I looked for the pressure at which the density of Ti2V3MoN6 (P3m1) hits 6.511 g/cm³ (tolerance 0.010 g/cm³), using PBE in VASP. Runs are only available at 0, 5, 10 and 15 GPa.

I started at 15 GPa and got 6.700 g/cm³. Since pressure raises the density and the value so far is too high, 10 GPa is the next setting to try. It gives 6.606 g/cm³. A straight line through the last two runs reaches the target at about 4.9 GPa. The nearest available setting is 5 GPa, which gives 6.508 g/cm³. This is within the tolerance, and the search is done.